Among 13 films that contain boron, a crystal with a work function of 5.6 eV within 0.1 eV is sought. The work function is obtained for one candidate after another from PBE calculations in Quantum ESPRESSO 7.5.

Earlier calculations provide the mean nearest-neighbour distance for each candidate. These values are given in the following table.

```
candidate      crystal structure    film  mean nearest-neighbour distance (Å)
MnCoB2(100)               Pmn2_1   9.1 Å                                 1.94
TiNbB2(100)               Pmn2_1   9.3 Å                                 2.05
V3B2(100)                 P4/mbm   5.7 Å                                 2.03
TiBeB(11-20)               P-6m2   4.9 Å                                 1.99
FeCoB(010)                  Ima2   5.0 Å                                 1.99
YB12(001)                  Fm-3m   3.7 Å                                 1.74
LiBC5(010)                  Amm2   3.8 Å                                 1.46
Nb3B2(100)                P4/mbm   9.3 Å                                 2.17
In2B(001)                   Pnnm   7.6 Å                                 2.30
B2PN(11-20)                  R3m  10.2 Å                                 1.64
CaB6(110)                  Pm-3m  11.7 Å                                 1.85
AlBAs2(11-20)                R3m   5.6 Å                                 2.17
B3AsN2(100)                 C2/m  16.2 Å                                 1.59
```

Previous results for films that contain boron suggest that a larger mean nearest-neighbour distance is mostly accompanied by a smaller work function. The next candidate is chosen on this basis.

For FeCoB(010), the first candidate, the calculated work function is 3.9 eV.

With the result too low, a candidate with a smaller mean nearest-neighbour distance is selected, namely LiBC5(010) at 1.46 Å. It yields 5.7 eV.

This is the crystal that was sought, and the search ends.